**Determination of the biaxial strain in the (001) plane at which GaAs (zinc blende) attains a specified phonon-limited electron mobility at 300 K**

At what biaxial strain in the (001) plane does the phonon-limited electron mobility at 300 K of GaAs (zinc blende) reach 9845.54 cm²/(V s), within 100.00 cm²/(V s)? Calculations with PBEsol in Quantum ESPRESSO are used to answer this. The mobility also draws on other calculations: HSE06 bands from VASP, and GGA electron–phonon couplings from Quantum ESPRESSO. The available runs are limited to the settings -1.2, 0, +1.2 and +2.4 %.

The search begins at 0 %, which gives 9098.37 cm²/(V s). This is too low, and a single run cannot show which way to move, so a second run is made at -1.2 %. It gives 8685.54 cm²/(V s). A linear estimate from the last two results places the target near +2.2 %. The closest setting that can be used is +2.4 %, which yields 10654.08 cm²/(V s). Drawing a straight line through the two latest results gives roughly +0.9 %. The run is made at +1.2 %, the nearest available, and returns 9813.48 cm²/(V s). That result lies within the tolerance, and the search is complete.